**Identifying crystals of space group C2/m that contain oxygen with a target band gap**

Using VASP 6.6.1 at the PBE+D3(BJ) level, we calculate the band gap of 9 crystals of space group C2/m that contain oxygen one at a time until a value of 4.855 eV, within 0.100 eV, is found. Prior to these calculations, all structures were relaxed using PBEsol. The candidates and their known values of the mean atomic mass are given in the following table.

```
candidate   mean atomic mass (u)
AgBiO2                     87.21
Li3AlGa2O6                 23.60
Si3GeO8                    23.74
Li2AlGaO4                  21.82
Al4SnO8                    27.28
AlInO3                     37.96
Cu2As2O7                   35.36
SiGeO4                     27.45
Cd2As2O7                   44.24
```

Previous results for crystals of space group C2/m that contain oxygen reveal an inverse correlation: those with a higher mean atomic mass mostly exhibit a smaller band gap. This informs the order of evaluation.

Al4SnO8 is calculated first and gives 3.598 eV.

The result is below the target, so Li2AlGaO4, with a lower mean atomic mass of 21.82 u, is calculated next and gives 4.872 eV.

The result agrees with 4.855 eV within the tolerance, so this crystal is the one sought.